### Volume per atom search among crystals that contain oxygen

Which of 12 crystals that contain oxygen has a volume per atom of 22.56 Å³ within 0.40 Å³? Candidates calculated in turn with PBE using VASP 6.6.1.

Mean atomic mass of each candidate, already known:

| candidate | structure | mean atomic mass (u) |
|---|---|---|
| CdO5 | P-6m2 | 32 |
| Zn2O | CdI2 type | 49 |
| Al2O5 | Pmmn | 19 |
| La3Hf2O3 | R3m | 103 |
| La2Hf2O | P4/mmm | 130 |
| Nb2MoO2 | I4/mmm | 63 |
| Mg2O | CdI2 type | 22 |
| SiO | P2_13 | 22 |
| Ca2O | cubic Laves | 32 |
| Mg2BeSeO2 | P4/mmm | 28 |
| Be2SeO2 | P4/mmm | 26 |
| InBiO2 | R-3m | 89 |

For crystals that contain oxygen, earlier results give a trend: where the mean atomic mass is higher, the volume per atom is mostly larger. The choice of candidates follows this. The first candidate, SiO, gives 13.63 Å³. To bring the result up, InBiO2 is calculated next, with a higher mean atomic mass of 89 u. It gives 17.34 Å³. This is too low, so the next candidate has a higher mean atomic mass: La2Hf2O, with 130 u. It gives 22.22 Å³. This is the crystal sought. Search closed.